To find which of 13 films with (111) faces has a surface energy within 0.1 J/m² of 1.4 J/m², I calculated the candidates in turn with PBE, using VASP 6.6.1.

The table below lists the mean nearest-neighbour distance of each candidate, which I took from earlier calculations.

| candidate | crystal structure | film | mean nearest-neighbour distance (Å) |
|---|---|---|---|
| NiCu2(111) | fluorite | 12.7 Å | 2.348 |
| Fe(111) | bcc | 8.2 Å | 2.385 |
| LaSn3(111) | Cu3Au type | 5.6 Å | 3.264 |
| Cu3Pt(111) | Cu3Au type | 6.5 Å | 2.602 |
| Al3Ag(111) | Cu3Au type | 4.7 Å | 2.876 |
| CdAu3(111) | Cu3Au type | 7.3 Å | 2.969 |
| Ir(111) | fcc | 6.7 Å | 2.688 |
| K2PtBr6(111) | Fm-3m | 12.2 Å | 2.735 |
| ZnAl3(111) | Cu3Au type | 11.6 Å | 2.836 |
| CoPd3(111) | Cu3Au type | 8.9 Å | 2.641 |
| Al(111) | fcc | 11.7 Å | 2.855 |
| LaBi3(111) | Cu3Au type | 11.6 Å | 3.375 |
| HfIr3(111) | Cu3Au type | 9.2 Å | 2.743 |

For films with (111) faces, previous results suggest that a larger mean nearest-neighbour distance tends to mean a lower surface energy, and I picked candidates accordingly.

First up was Al(111), at 0.8 J/m².

As the last result was too low, the search moved to a smaller mean nearest-neighbour distance and took Cu3Pt(111) (2.602 Å), giving 1.4 J/m².

So this one fits, and I did not need to look further.